The question is which of 11 crystals of space group P-3m1 that contain cadmium has a bulk modulus of 36.6 GPa, within 3.0 GPa. The bulk modulus is calculated with PBEsol in Quantum ESPRESSO 7.5, for one candidate at a time.

The table below lists the formation energy of each candidate. These values come from earlier calculations.

| candidate | formation energy (eV/atom) |
|---|---|
| Be2CdN2 | -0.5115 |
| Ca3CdHg2 | -0.5364 |
| Cd2HgF6 | -1.9094 |
| SrCd2As2 | -0.6296 |
| CdPb2S3 | -0.5471 |
| MgCd2F6 | -2.5631 |
| ZnCd2F6 | -2.1573 |
| CdPb2Se3 | -0.5093 |
| Ca3Tl2Cd | -0.4648 |
| Ca3TlCd2 | -0.4202 |
| CaCd2P2 | -0.5879 |

The choice is guided by earlier results. For crystals of space group P-3m1 that contain cadmium, those with a higher formation energy mostly show a lower bulk modulus. The search starts with Cd2HgF6. It gives 105.9 GPa. The result is too high. The next candidate is SrCd2As2, with a higher formation energy of -0.6296 eV/atom. It gives 53.2 GPa. Since this is too high, Ca3TlCd2 is chosen next. Its formation energy, -0.4202 eV/atom, is higher. It gives 37.2 GPa. This crystal fits. Three runs were made in all.